For GeSe (Pnma) we seek the strain along [001] under uniaxial stress that brings its band gap to 0.532 eV, allowing a tolerance of 0.007 eV. The calculations are run with rev-vdW-DF2 in Quantum ESPRESSO 7.5. We are restricted to the settings -1.5, -0.75, 0, +0.75 and +1.5 %, since runs are possible at these and at no others.

A first calculation at 0 % yields 0.605 eV. Too high so far. To learn which way the value moves, we add a run at -1.5 %, which yields 0.535 eV. With 0.535 eV at -1.5 %, the target of 0.532 eV is met. In total two runs were needed.